The question addressed here is at which pressure the maximum zone-centre phonon frequency without LO shift of AlBSbP (P3m1) comes to 668.90 cm⁻¹ within 4.00 cm⁻¹. Calculations with PBEsol in VASP 6.6.1 provide the answer. Runs can be carried out at 0, 3, 6, 9 and 12 GPa, and at no other setting.

The first run, at 0 GPa, gives 660.49 cm⁻¹. The value from the first run, made at the end of the available range, is too low. The search accordingly moves to the settings that remain on one side, beginning with 3 GPa, which gives 682.86 cm⁻¹. No setting in the available range achieves the target of 668.90 cm⁻¹ within the tolerance. The results for 0 GPa and 3 GPa, which are neighbours, lie on either side of it. The nearer of the two is 0 GPa, at 660.49 cm⁻¹, and a straight line through both results crosses the target at approximately 1.1 GPa.